### Pressure as a control parameter for the density of In2SbP (R3m)

The aim was to identify the pressure at which In2SbP (R3m) has a density of 5.72 g/cm³, within 0.03 g/cm³. To this end, PBEsol calculations were carried out with CP2K. The search is limited to the values 0, 2, 4, 6 and 8 GPa, at which calculations can be performed.

The first calculation, performed at 0 GPa, yielded 5.20 g/cm³.
The value obtained so far was too low. Since pressure raises the density, the search moved to 4 GPa, which gave 5.57 g/cm³.
The target is reached at about 5.6 GPa according to a straight line through the last two results. At 6 GPa, the closest available setting, 5.72 g/cm³ was found.
This result agrees with the target within the tolerance, so that no further runs were required.